## Screening crystals of space group I-4 by effective electron mass

LDA calculations in VASP are run on 11 crystals of space group I-4, one at a time, until one shows an effective electron mass of 0.74 mₑ within 0.03 mₑ. From earlier calculations, the candidates have the following minimum direct gaps:

```
candidate   minimum direct gap (eV)
Ga5As4P                        0.78
Ga4Sb2PN                       0.37
Ga4Sb2AsP                      0.56
Ge5SnN8                        1.64
AlInCu2Te4                     0.58
BeSeO4                         4.60
ZnAlBiS4                       1.80
BeTeO4                         2.79
BeSO4                          7.31
GeSn5N8                        0.48
YInAg2Se4                      0.98
```

In earlier results on crystals of space group I-4, the effective electron mass was mostly larger for those with a larger minimum direct gap. This trend guides the choice.

Ga5As4P is calculated first and gives 0.05 mₑ.

The last result is below the target, so BeSeO4 follows, whose minimum direct gap of 4.60 eV is larger. It yields 0.73 mₑ.

The result meets the target, so this crystal ends the search.